# Searching crystals that contain cadmium for a wanted bulk modulus

From 10 crystals that contain cadmium, find one with a bulk modulus of 104 GPa, to within 1 GPa. Candidates are calculated singly with PET-OMat-S in UPET 0.3.1.

Earlier calculations give the following values of mean nearest-neighbour distance for the candidates.

```
candidate      structure  mean nearest-neighbour distance (Å)
Mg2CdCuO4             Pm                                2.005
Cd6Te3Se2S          P31m                                2.687
MnZnCdSe3           Imm2                                2.547
ZnCdCu4Pb2Te8       Amm2                                2.661
Cd6TeSe2S3            Cm                                2.617
MnCdTe2             P3m1                                2.773
Cd3SeS2             Imm2                                2.589
Cd7Pb             P4/mmm                                3.192
MgCd5Te3Se3         P3m1                                2.728
ZnCdSeS             Pmm2                                2.465
```

Since earlier results for crystals that contain cadmium mostly pair a larger mean nearest-neighbour distance with a lower bulk modulus, this trend directs the search.

1. The search begins with MnZnCdSe3, which gives 49 GPa.
2. That is too low, so a crystal with a smaller mean nearest-neighbour distance comes next: Mg2CdCuO4, with a mean nearest-neighbour distance of 2.005 Å. It gives 104 GPa.

Match found. The search is complete after two runs.